Looking through crystals of space group Pm for a target transverse speed of sound

Finding which of the 9 crystals of space group Pm has a transverse speed of sound of 1.416 km/s, within 0.100 km/s, meant calculating the candidates one after the other, which I did with MACE-MPA-0 in MACE.

From earlier calculations, the mean nearest-neighbour distance of each candidate is already known, as the table below shows.

```
candidate      mean nearest-neighbour distance (Å)
NiIrSi2                                       2.34
MgZn5TeSe3S2                                  2.44
Na10In2Se7S                                   2.75
NiAg11Sn3Sb                                   2.89
YScAlN3                                       2.14
TiMoCN                                        2.09
Fe6Ni2As3P                                    2.30
Al2Ga2SbN3                                    2.02
Pd2PtIrSi2Ge2                                 2.46
```

Earlier results for crystals of space group Pm show that those with a larger mean nearest-neighbour distance mostly have a lower transverse speed of sound, and I used this to guide the choice.

My first choice was MgZn5TeSe3S2, and its transverse speed of sound turned out to be 2.208 km/s. That is too high, so next I took a crystal with a larger mean nearest-neighbour distance: Na10In2Se7S, whose mean nearest-neighbour distance is 2.75 Å. It gave 1.704 km/s. This was too high, which called for a larger mean nearest-neighbour distance. I chose NiAg11Sn3Sb at 2.89 Å, and the result was 1.356 km/s. That makes this crystal the one being looked for, and the search stops here.